The task is to find the share of Na replaced by Hg at which Na3SI (Pm-3m) has a bulk modulus of 27.25 GPa, to within 0.40 GPa. I use PBE in VASP 6.6.1 for the runs. Only the following settings can be used for a run: 0, 33.3, 66.7 and 100 %.

My first run is at 0 % and gives 18.83 GPa. Run one was made at the extreme setting and fell short of the target. With the remaining settings all on one side, 66.7 % came next. Its result was 22.30 GPa.

Moving the same way again, I run at 100 %, since the last step did not go far enough. The result is 27.18 GPa. The search is complete after three runs, as the result falls within the tolerance.